One candidate at a time, rSCAN calculations in VASP are used to find which of 16 crystals that contain niobium reaches a minimum direct gap of 0.4 eV, to within 0.1 eV.

From earlier calculations, the mean nearest-neighbour distance is available for every candidate. These values are tabulated below.

| candidate | structure | mean nearest-neighbour distance (Å) |
|---|---|---|
| ScNbPb2O6 | P4/mmm | 2.148 |
| NbMnAlCo | F-43m | 2.555 |
| Rb2NbBiO6 | Fm-3m | 2.208 |
| LiNbO3 | P4mm | 1.938 |
| NaNbO3 | P4mm | 2.042 |
| Na2NbVO6 | Fm-3m | 2.046 |
| Sr2ScNbO6 | P4/mmm | 2.144 |
| Rb2NbVO6 | Fm-3m | 2.108 |
| Ba2ScNbO6 | P4/mmm | 2.182 |
| ScNbO4 | P-4m2 | 2.007 |
| TaNbO5 | Cmcm | 1.904 |
| Sr2ScNbO6 | Pmm2 | 2.103 |
| Ca2ScNbO6 | P4/mmm | 2.116 |
| Sr2NbAlO6 | P4/mmm | 2.084 |
| Nb2SnPb3O9 | Pm | 2.049 |
| K2NbVO6 | Fm-3m | 2.079 |

In earlier results for crystals that contain niobium, the minimum direct gap is mostly smaller where the mean nearest-neighbour distance is larger. This was taken as a guide for the search among crystals that contain niobium. For TaNbO5, taken first, the minimum direct gap is found to be 1.7 eV. This is too high, so a crystal with a larger mean nearest-neighbour distance is taken next: Ca2ScNbO6, with 2.116 Å. It gives 1.7 eV. Too high. Next is Ba2ScNbO6, whose mean nearest-neighbour distance is larger (2.182 Å). Result: 0.9 eV. From a straight line through the latest two points, a mean nearest-neighbour distance of about 2.223 Å is expected. Rb2NbBiO6 (2.208 Å) is calculated next: 0.5 eV. This matches the target within the tolerance, and the search ends with this crystal.